The task was to find which of 12 films that contain antimony had an ionisation energy of 7.239 eV, within 0.100 eV. The ionisation energy was calculated with PBEsol in VASP for one candidate at a time.

For each candidate, the mean nearest-neighbour distance was available from previous calculations. These values are listed here.

```
candidate            crystal structure    film  mean nearest-neighbour distance (Å)
LiSbTe2(11-20)                    R-3m   4.3 Å                                 2.74
Al2Ga4Sb3As3(010)                   Cm  18.8 Å                                 2.50
MgSnSb2(11-20)                     R3m   9.3 Å                                 2.77
Al3Ga2Sb4P(11-20)                  R3m   8.5 Å                                 2.56
AlInB2Sb4(010)                      Cm   6.1 Å                                 2.28
AlIn2Sb2As(11-20)                 P3m1   6.6 Å                                 2.65
PbSbAsO6(11-20)                   P312  10.3 Å                                 1.91
NaSbO3(11-20)                      R-3  10.7 Å                                 2.04
Al2SbP(11-20)                      R3m  10.3 Å                                 2.43
CuSbS2(100)                       Pnma   9.0 Å                                 2.33
Cs5Sr2Sb3(100)                  I4/mmm  11.7 Å                                 3.57
Ga2In3Sb2As3(11-20)                R3m   8.6 Å                                 2.58
```

For films that contain antimony, earlier results had shown that the mean nearest-neighbour distance and the ionisation energy mostly moved in opposite directions, with a larger mean nearest-neighbour distance giving a lower ionisation energy. We relied on this when choosing. The calculation for the first candidate, Al2SbP(11-20), gave 4.979 eV. That was too low, so a crystal with a smaller mean nearest-neighbour distance came next: NaSbO3(11-20), whose mean nearest-neighbour distance was 2.04 Å. It gave 7.003 eV. A linear estimate based on the last two results gave a mean nearest-neighbour distance of about 1.99 Å. PbSbAsO6(11-20), with 1.91 Å, came nearest of the candidates left and gave 7.185 eV. That result matched 7.239 eV within the tolerance, so the search stopped after three runs.